Identifying a crystal of specified transverse speed of sound among crystals that contain tin

Which of 11 crystals that contain tin has a transverse speed of sound of 1.30 km/s, to within 0.07 km/s? To answer this, candidates are calculated one after another with PBEsol in the unnamed code.

The volume per atom of each candidate is known from earlier calculations and is listed below.

| candidate | structure | volume per atom (Å³) |
|---|---|---|
| ZnAg2SnSe3S | Cm | 24.711 |
| CuAuSn2 | P-6m2 | 20.355 |
| InAu2SnSb | P3m1 | 23.857 |
| V5Sn | Cmmm | 14.136 |
| Cs4GeSnCl12 | R-3m | 30.250 |
| Ag5Sn | C2 | 17.587 |
| GeSn2Te3Se | Cm | 29.164 |
| Ba2RuSnO6 | Fm-3m | 13.356 |
| Ge3Sn | P-4m2 | 25.686 |
| Sn5C3 | P-43m | 20.036 |
| LiCo2Sn | Heusler | 12.530 |

Earlier results for crystals that contain tin show that those with a larger volume per atom mostly have a lower transverse speed of sound. This guides the choice of candidates.

The first calculation, for Ba2RuSnO6, gives 3.53 km/s. As the result exceeds the target, the next candidate should have a larger volume per atom. GeSn2Te3Se, at 29.164 Å³, is chosen and yields 1.53 km/s. Since the result is too high, the search moves to a larger volume per atom. The candidate Cs4GeSnCl12, whose volume per atom is 30.250 Å³, gives 1.32 km/s. The search among the crystals is therefore complete, with this crystal meeting the target of 1.30 km/s.